## Setting the band gap of LaYSiGeO7 (P1) by biaxial strain in the (010) plane

At which biaxial strain in the (010) plane does the band gap of LaYSiGeO7 (P1) reach 4.886 eV, within 0.007 eV? Calculations with r2SCAN in the unnamed code are used to find out. For the record, PBEsol was used to relax the crystal structures before these values were calculated. For this, the options are 0, +1.2, +2.4 and +3.6 %, with nothing outside that list.

Run one is at 0 % and comes out at 5.022 eV. Run one used an extreme setting, and its value was too high. That leaves settings on one side only, and +2.4 % comes next, giving 4.952 eV.

A straight line through the last two runs reaches the target at about +4.7 %. The nearest available setting is +3.6 %, which gives 4.888 eV. Close enough to 4.886 eV, so no further runs are needed.

The table that follows gathers the runs described above, listed in the order they were made.

| strain (%) | band gap (eV) |
|---|---|
| 0 | 5.022 |
| 2.4 | 4.952 |
| 3.6 | 4.888 |